Target formation energy −0.5088 eV/atom, tolerance 0.0800 eV/atom, among 13 crystals that contain zinc. Calculations one candidate at a time, PBE+D3(BJ) in CP2K. Candidates and their volume per atom from prior calculations:

| candidate | structure | volume per atom (Å³) |
|---|---|---|
| LaZn2Al2 | P-3m1 | 22.09 |
| Zn6Cd2Te2SeS5 | Cmm2 | 23.50 |
| Li2ZnGeO4 | C2/m | 9.06 |
| ZnGeAs2 | R3m | 22.99 |
| Zn4Te2SeS | Pm | 24.77 |
| ZnSiO3 | Cm | 10.14 |
| MgZnH4O4 | C2/m | 8.17 |
| NaZnAs | P4/nmm | 19.55 |
| ZnAlCuAs2 | Pmmm | 19.07 |
| Zn3Sb2 | Pn-3m | 24.96 |
| K4ZnCd3O6 | P1 | 17.69 |
| ZnAlCuSb2 | Pmmm | 21.15 |
| MgZn3Cd3Se7 | R3m | 25.68 |

For crystals that contain zinc, volume per atom and formation energy have mostly risen together in earlier results: a larger volume per atom, a higher formation energy. Candidates are picked accordingly.

The first candidate, MgZnH4O4, gives −1.4643 eV/atom. Being below the target, this result points to a crystal with a larger volume per atom. K4ZnCd3O6, whose volume per atom is 17.69 Å³, gives −1.2541 eV/atom. A larger volume per atom should raise the result. Candidate Zn6Cd2Te2SeS5 (23.50 Å³) gives −0.6764 eV/atom. The last two results, joined by a straight line, place the target near a volume per atom of 25.19 Å³. Of the remaining candidates, Zn3Sb2 (24.96 Å³) is closest. Result 0.2129 eV/atom. A smaller volume per atom should lower the result. Candidate Zn4Te2SeS (24.77 Å³) gives −0.5286 eV/atom. This crystal meets the target within tolerance, found after five runs. End of search.